### Worked exercise: screening crystals that contain gallium for a given estimated Vickers hardness

We searched among 13 crystals that contain gallium for one with an estimated Vickers hardness of 3.7 GPa, within 0.4 GPa, calculating the estimated Vickers hardness of one candidate at a time with PET-OMAD-S in UPET 0.3.1.

The bulk modulus of each candidate was already known from earlier calculations and is listed below.

| candidate | bulk modulus (GPa) |
|---|---|
| GaInBSb3 (P3m1) | 54.29 |
| AlGa3InN5 (R3m) | 168.77 |
| GaIn2AsP2 (Cc) | 64.70 |
| GaBAs2 (P3m1) | 88.97 |
| Al2GaN3 (I-4m2) | 190.29 |
| Ga2BSbAs2 (P3m1) | 73.51 |
| GaIn3As2P2 (P-4m2) | 61.77 |
| GaAlSb2 (Ima2) | 47.99 |
| Al2GaAs3 (I-4m2) | 66.00 |
| AlGaInAs3 (P3m1) | 59.74 |
| Ga3InP4 (P-43m) | 74.75 |
| AlGa2In2N5 (C222_1) | 160.90 |
| AlGaBN3 (P3m1) | 221.28 |

For crystals that contain gallium, earlier results indicated that a higher bulk modulus mostly went with a higher estimated Vickers hardness. We used this to choose among the candidates.

1. The search started with Ga3InP4. Its estimated Vickers hardness was 5.9 GPa.
2. Being too high, the result led to the choice of GaInBSb3, a crystal with a lower bulk modulus of 54.29 GPa, which yielded 3.7 GPa.

With the value inside the tolerance around the target of 3.7 GPa, this crystal was the answer, found after two runs.